Which of 14 crystals of four elements has a transverse speed of sound of 2.20 km/s, within 0.06 km/s? Candidates are calculated one after another with MACE-MPA-0, run in MACE. Earlier calculations give the following values of mean nearest-neighbour distance for the candidates.

| candidate | structure | mean nearest-neighbour distance (Å) |
|---|---|---|
| NaLaNb2O6 | P4/mmm | 2.18 |
| Eu3LuCd2Hg2 | P-4m2 | 3.30 |
| NbIr2MoSi2 | Pmn2_1 | 2.46 |
| RbLaSn2O6 | P4/mmm | 2.22 |
| EuZn2AsP | P3m1 | 2.61 |
| HfTiCo4Ge4 | Cmmm | 2.42 |
| Al2Ga3InSb6 | P31m | 2.70 |
| Mn2FeCu4Pt | Pmm2 | 2.61 |
| Na3Y2ScO6 | C2/m | 2.27 |
| Mn2GaCdNi4 | R-3m | 2.49 |
| AlGa2InS6 | Cm | 2.38 |
| TiNi2PdGe4 | Pm | 2.45 |
| MgHgSi2S6 | R3 | 2.35 |
| Hf2TiSi3O12 | P2 | 1.70 |

Among crystals of four elements, a larger mean nearest-neighbour distance has mostly gone with a lower transverse speed of sound in earlier results. The choice is guided by this.

A first calculation, for Eu3LuCd2Hg2, gives 1.50 km/s. The value lies below the target. A smaller mean nearest-neighbour distance is therefore sought, and Al2Ga3InSb6, at 2.70 Å, gives 2.20 km/s. This crystal is the one sought, and the search ends.